The task is to find, among 10 films that contain tellurium, a crystal with an ionisation energy of 5.3 eV, give or take 0.1 eV. Calculations with PBEsol, carried out in VASP, are made for one candidate after another.

Before the search begins, it helps to recall the mean nearest-neighbour distance of each candidate, which earlier calculations have already provided. These values are given in the following table.

```json
[
  {"candidate": "CrAgTeSe(11-20)", "crystal structure": "R3m", "film": "6.5 Å", "mean nearest-neighbour distance (Å)": 2.44},
  {"candidate": "CdHg2Te3(010)", "crystal structure": "Imm2", "film": "20.8 Å", "mean nearest-neighbour distance (Å)": 2.79},
  {"candidate": "GeTe(100)", "crystal structure": "rock salt", "film": "6.0 Å", "mean nearest-neighbour distance (Å)": 2.70},
  {"candidate": "SrTe(110)", "crystal structure": "–", "film": "9 Å, Sr at the surface", "mean nearest-neighbour distance (Å)": 3.21},
  {"candidate": "Pb2TeS(11-20)", "crystal structure": "R-3m", "film": "8.7 Å", "mean nearest-neighbour distance (Å)": 2.81},
  {"candidate": "CdHgTeSe(11-20)", "crystal structure": "R3m", "film": "6.7 Å", "mean nearest-neighbour distance (Å)": 2.65},
  {"candidate": "MgCdTeS(11-20)", "crystal structure": "P3m1", "film": "8.6 Å", "mean nearest-neighbour distance (Å)": 2.51},
  {"candidate": "Cd4TeSeS2(010)", "crystal structure": "Cm", "film": "4.3 Å", "mean nearest-neighbour distance (Å)": 2.50},
  {"candidate": "PbTe(001)", "crystal structure": "rock salt", "film": "9.6 Å", "mean nearest-neighbour distance (Å)": 3.13},
  {"candidate": "Zn5TeSe2S2(11-20)", "crystal structure": "R3m", "film": "7.9 Å", "mean nearest-neighbour distance (Å)": 2.35}
]
```

In earlier results for films that contain tellurium, a larger mean nearest-neighbour distance has mostly been accompanied by a lower ionisation energy. We use this trend to decide which of the candidates to examine.

1. Our first calculation is for PbTe(001), and it returns an ionisation energy of 4.6 eV.
2. Because the last value is too low, the next candidate should have a smaller mean nearest-neighbour distance. Pb2TeS(11-20), at 2.81 Å, is chosen and yields 4.7 eV.
3. Since the value lies below the target, we turn to a crystal with a smaller mean nearest-neighbour distance, namely MgCdTeS(11-20) with 2.51 Å, and obtain 5.9 eV.
4. A linear estimate from the last two results places the target at a mean nearest-neighbour distance of roughly 2.66 Å. Among those left, CdHgTeSe(11-20), with 2.65 Å, is nearest, and its result is 5.3 eV.

This is within the tolerance around the target of 5.3 eV, so the crystal sought has been found.